Among 11 crystals that contain magnesium I want to find one with an entropy at 298 K of 18.32 J/(K·mol of atoms), within 0.90 J/(K·mol of atoms). The entropy at 298 K is computed with PBEsol in VASP 6.6.1 for one candidate after another. The table below lists the mean atomic mass of each candidate, which is already known.

```
candidate     structure  mean atomic mass (u)
MgZnO2               Cm                  30.4
MgAuSn     half-Heusler                 113.3
Mg3ZnSe4             Cm                  56.8
MgCd3Te4          P-43m                 109.0
MgNi3B            Pm-3m                  42.2
MgZnO2             R-3m                  30.4
LiMg7             P-6m2                  22.1
Ca3MgS4           Pm-3m                  34.1
Mg2Ge            P4/nmm                  40.4
Mg2TiSiO6            R3                  22.1
Mg2Sn          P6_3/mmc                  55.8
```

Earlier results for crystals that contain magnesium show that those with a higher mean atomic mass mostly have a higher entropy at 298 K. I use this to guide my choice.

1. The first candidate is Ca3MgS4. It gives 29.01 J/(K·mol of atoms).
2. The result is too high. The next candidate should have a lower mean atomic mass, so I take Mg2TiSiO6, with 22.1 u, and obtain 13.09 J/(K·mol of atoms).
3. The result is too low. The next candidate should have a higher mean atomic mass, so I take MgZnO2 (Cm), with 30.4 u, and obtain 18.90 J/(K·mol of atoms).

That meets the target 18.32 J/(K·mol of atoms) within the tolerance, so the search ends with this crystal.